**Finding the pressure that gives ZnPb2Te3 (I4/mmm) a chosen volume per atom**

Using PET-MAD-S 1.6 in UPET 0.3.1, we search for the pressure that gives ZnPb2Te3 (I4/mmm) a volume per atom of 31.421 Å³, within 0.080 Å³. At settings other than 0, 0.5, 1 and 2 GPa, no runs could be done.

The search begins at 1 GPa, and the result there is 31.009 Å³. Up to this point the value was too low. It is known that pressure lowers the volume per atom, so the search moved to 0 GPa and obtained 31.874 Å³.

A linear estimate from the last two runs puts the target at about 0.52 GPa, so the next run is at 0.5 GPa, the nearest setting available. It gives 31.421 Å³. The result lies close enough to 31.421 Å³ to count as a match, and the search stopped here.

All of these runs are collected in the following table in the order they were carried out.

| pressure (GPa) | volume per atom (Å³) |
|---|---|
| 1 | 31.009 |
| 0 | 31.874 |
| 0.5 | 31.421 |